Using PBEsol in the unnamed code, we calculate the effective hole mass of 11 crystals of four elements one by one until a value of 0.769 mₑ, within 0.050 mₑ, is found.

As a starting point, earlier calculations supply the band gap of each candidate, summarised below.

| candidate | band gap (eV) |
|---|---|
| MgPb2Se2S (Cmc2_1) | 0.93 |
| LaLuAl2O6 (P4/mmm) | 3.19 |
| MgZn3C4N8 (R-3m) | 1.92 |
| Zn2Ge2SbP3 (C2) | 0.63 |
| Y2Sc2InN5 (C2/m) | 0.70 |
| Al2CuAgTe4 (I-42m) | 0.59 |
| AlGa3In2N6 (P31m) | 1.23 |
| ScZrTaO6 (P4_2nm) | 3.32 |
| Al3GaAs2P2 (P-1) | 0.38 |
| Ag2HIO (Pnma) | 1.15 |
| AlGaAsP (Cm) | 1.35 |

The search is guided by a trend seen in earlier results for crystals of four elements, namely that those with a larger band gap mostly also have a larger effective hole mass.

1. The first candidate is MgPb2Se2S. Its effective hole mass is 0.202 mₑ.
2. Since the value is too low, we choose MgZn3C4N8, which has a larger band gap of 1.92 eV. The calculation yields 0.669 mₑ.
3. The result lies below the target, and we therefore turn to a crystal with a larger band gap: LaLuAl2O6, whose band gap is 3.19 eV. It gives 0.804 mₑ.

The result agrees with the target within the tolerance, so the search ends with this crystal.